## A target effective electron mass among crystals of four elements

The search covers 11 crystals of four elements, looking for an effective electron mass of 0.48 mₑ give or take 0.01 mₑ. Each candidate is calculated in turn, with r2SCAN in VASP. From earlier calculations, the candidates have the following values of band gap.

```
candidate	structure	band gap (eV)
Mg3Zn3TeS5	P3m1	0.992
K2InBO4	F-43m	2.678
InB4Sb4P	I-4	0.882
MgBeCd2S4	P3m1	2.243
Mg5TeSe3S	Imm2	2.394
YInSi2O7	C2	4.353
Zn5HgSe2S4	Cm	1.371
Ca2TaBiO6	C2/m	2.673
LiIn3Sb2Te2	P-4m2	0.575
Ge5Te3SeS	Cm	0.650
Si2GePbO8	C2	2.466
```

Among crystals of four elements, a larger band gap has mostly gone with a larger effective electron mass in earlier results. The search uses this as a guide, within crystals of four elements.

The first candidate is Mg3Zn3TeS5, with an effective electron mass of 0.23 mₑ. The result falls short. Choosing a larger band gap leads to Mg5TeSe3S (2.394 eV), which gives 0.25 mₑ. Too low. The next candidate should have a larger band gap, so YInSi2O7 (4.353 eV) is tried. It gives 0.48 mₑ. The crystal matches the target of 0.48 mₑ, so no further crystals need checking.